This record addresses the following question: at which pressure does the density of AlB3P2N2 (R3m) reach 3.25 g/cm³, within 0.01 g/cm³? The answer is determined by calculations with PBEsol in VASP 6.6.1. Results exist for the settings 0, 3, 6 and 9 GPa only. Intermediate settings were not computed.

At 0 GPa, the initial calculation yields 3.12 g/cm³.

As pressure raises the density, and the value obtained so far was too low, the search continued with 6 GPa. The result was 3.21 g/cm³.

On a straight line through the last two results, the target lies at approximately 8.7 GPa. At 9 GPa, the closest available setting, the value is 3.25 g/cm³.

This value lies within the tolerance of the target, and the search stops after three runs.